The question was which of 12 crystals of space group P4/mmm had a density of 5.6 g/cm³, within 0.3 g/cm³. I calculated the density for one candidate at a time with PBE in CP2K.

Each candidate's mean atomic mass was known in advance and is given here.

| candidate | mean atomic mass (u) |
|---|---|
| Y2InPdSi4 | 63.9 |
| ZrHfO4 | 55.6 |
| LiZr2PO6 | 31.6 |
| LiBi | 108.0 |
| MnNi | 56.8 |
| ZrAl2PbO6 | 44.8 |
| ScInN2 | 46.9 |
| TiNi | 53.3 |
| CoRu2W | 111.2 |
| TiCrCN | 31.5 |
| BaZrAl6 | 48.8 |
| NiRu | 79.9 |

I relied on a trend seen in earlier results for crystals of space group P4/mmm: a higher mean atomic mass mostly came with a higher density.

1. The search began with LiZr2PO6, for which I got 3.8 g/cm³.
2. Since the value was too low, I went for BaZrAl6, with a higher mean atomic mass of 48.8 u. It came out at 3.9 g/cm³.
3. That was too low, so I took a crystal with a higher mean atomic mass next: Y2InPdSi4, with a mean atomic mass of 63.9 u. It gave 5.6 g/cm³.

The result was within the tolerance, so the search among the crystals ended here after three runs.